### Searching among crystals that contain scandium for a target effective hole mass

Among 14 crystals that contain scandium, a crystal is sought with an effective hole mass of 0.990 mₑ, within a tolerance of 0.070 mₑ. The effective hole mass of each candidate is calculated in turn with LDA, using CP2K. Prior to these calculations, all structures were relaxed with PBE.

The table below lists the minimum direct gap of each candidate, taken from earlier calculations.

```
candidate          minimum direct gap (eV)
YScAl2O6 (P-3m1)                     4.037
ScGa2BP4 (Pm)                        0.816
ScAl2BN4 (P3m1)                      2.261
ScAlGa2O6 (R3)                       3.771
Sc2AlIn2BN6 (Cm)                     1.420
Sc2GaInO6 (R3)                       2.936
ScZnInO4 (R3m)                       1.608
Sc7InN8 (C2/m)                       0.347
Sc2AlN3 (Immm)                       1.509
Y2ScInN4 (Cm)                        1.258
ScAlBi2O6 (R3)                       3.233
Sc3AlInN5 (R3m)                      1.549
Sc4AlInN6 (C2)                       1.655
ScPb2AsO6 (Fm-3m)                    2.316
```

The choice is guided by a trend in earlier results for crystals that contain scandium: those with a larger minimum direct gap mostly show a larger effective hole mass.

1. The search begins with Sc3AlInN5, whose effective hole mass is calculated to be 0.595 mₑ.
2. Being too low, this value points to a crystal with a larger minimum direct gap. ScAl2BN4, with 2.261 eV, is calculated next and gives 0.978 mₑ.

Accordingly, this is the crystal that was looked for, and no further candidates need be examined.